### Finding a crystal with a target maximum zone-centre phonon frequency without LO shift among crystals that contain barium

The aim is to find, among 12 crystals that contain barium, one with a maximum zone-centre phonon frequency without LO shift of 648 cm⁻¹ to within 20 cm⁻¹. Each candidate is calculated in turn with LDA in SIESTA 5.4.2. The table lists the mean nearest-neighbour distance for each candidate, taken from earlier calculations.

| candidate | structure | mean nearest-neighbour distance (Å) |
|---|---|---|
| BaNiAgP2 | I-4m2 | 2.5808 |
| BaSrSi4 | P2/m | 2.6464 |
| BaSiSO6 | F-43m | 1.8531 |
| BaRuO3 | cubic perovskite | 2.1388 |
| BaGe | Cmcm | 2.9896 |
| BaSe2 | I4/mmm | 2.7347 |
| BaSiO3 | cubic perovskite | 2.0342 |
| Ba2SnO4 | I4/mmm | 2.2136 |
| BaPbO3 | R3m | 2.3106 |
| BaInP | P6_3/mmc | 2.9318 |
| BaNa2S2 | P-3m1 | 2.8464 |
| Ba2TaBiO6 | I4/m | 2.1602 |

Among crystals that contain barium, a larger mean nearest-neighbour distance has mostly gone with a lower maximum zone-centre phonon frequency without LO shift in earlier results, and the search uses this as a guide.

First, Ba2TaBiO6: the result is 790 cm⁻¹. The result exceeds the target. We move to a larger mean nearest-neighbour distance and take BaPbO3 (2.3106 Å), which yields 599 cm⁻¹. Linear estimate from the last two results: a mean nearest-neighbour distance of about 2.2720 Å. The nearest remaining candidate, Ba2SnO4 at 2.2136 Å, gives 647 cm⁻¹. With this, the crystal that was looked for is found.